We want to find the pressure at which the Fermi velocity of AuSn (NiAs type) reaches 11.524 ×10⁵ m/s, within 0.005 ×10⁵ m/s. To answer this, we run calculations with PBE+D3(BJ) in CP2K. The calculations are possible at 0, 2, 4 and 6 GPa and at no other setting.

We start at 0 GPa and obtain 11.443 ×10⁵ m/s.

I start at one end of the range, and the result falls short. This leaves settings on one side only. With 4 GPa, the value becomes 11.522 ×10⁵ m/s. This lies within the tolerance of the target, so the search ends after two runs.